We screen 11 sheets that contain nitrogen for an ionisation energy of 5.142 eV, allowing 0.070 eV, with sequential rev-vdW-DF2 calculations in Quantum ESPRESSO 7.5.

Earlier calculations provide the band gap of each candidate, listed in the following table.

| candidate | form | band gap (eV) |
|---|---|---|
| AsN | 2 layers | 1.521 |
| MoSiH4N2 | single layer | 1.793 |
| ZrNCl | single layer | 1.907 |
| SnH4N2F2 | single layer | 3.459 |
| LiH2NO3 | 2 layers | 2.514 |
| InB2N3 | single layer | 3.011 |
| FeTe2C2N2 | single layer | 0.966 |
| AlPN2 | single layer | 1.716 |
| B3P2N | 2 layers | 0.356 |
| Ge2BrN | 2 layers | 1.003 |
| Ge2NCl | 2 layers | 0.957 |

The choice follows a trend from earlier results: among sheets that contain nitrogen, a larger band gap mostly comes with a higher ionisation energy.

For LiH2NO3, the first candidate, the calculation gives 5.840 eV. A smaller band gap should lower the result, so we calculate AsN, with 1.521 eV, and find 5.098 eV. This makes it the crystal sought, and the search stops here.